# Which of the crystals with the Heusler structure comes closest to the wanted density

The goal is a density of 3.8 g/cm³, within 0.2 g/cm³, among 13 crystals with the Heusler structure. The candidates are calculated one by one with optB88-vdW in VASP. For guidance, the table below gives the known mean atomic mass of each candidate.

```
candidate  mean atomic mass (u)
AlGaRu2                    74.7
TiNbRu2                    85.7
Sr2AuAs                   111.8
TaW2Mo                    161.1
LiAl2Ni                    29.9
Al2CoNi                    42.9
LiAl2Rh                    41.0
TiNbSi2                    49.2
TiAlNi2                    48.1
Ba2AuAs                   136.6
TaAlNi2                    81.3
Li2TiAl                    22.2
AlGaCo2                    53.6
```

For crystals with the Heusler structure, earlier results suggest that the mean atomic mass and the density mostly rise together, so those with a higher mean atomic mass tend to have a higher density. This guides the choice.

Starting with Sr2AuAs, the density is 6.7 g/cm³. Because the result is too high, we choose AlGaRu2 next, whose mean atomic mass of 74.7 u is lower. Its value is 9.1 g/cm³. Contrary to the rule of thumb, AlGaRu2 takes us further from the target, which shows that the mean atomic mass alone does not decide the outcome. We carry on from here. Because the result is too high, we choose LiAl2Ni next, whose mean atomic mass of 29.9 u is lower. Its value is 3.9 g/cm³. This is the crystal we were looking for, so the search ends here, after three runs.